At what biaxial strain in the (100) plane does the in-plane stress of ZrTi3Si4 (Cmc2_1) reach 6.6 GPa, within 0.8 GPa? To be settled by PET-OMat-S calculations in UPET. We are restricted to -3, -1.5, +1.5 and +3 %. Any other setting cannot be run.

Run 1, at +1.5 %, gives 3.6 GPa. The result is too low, and more stretching needs more tensile stress. Moved to +3 % accordingly, which gives 6.9 GPa. This is close enough to 6.6 GPa, so the search ends here, after two runs.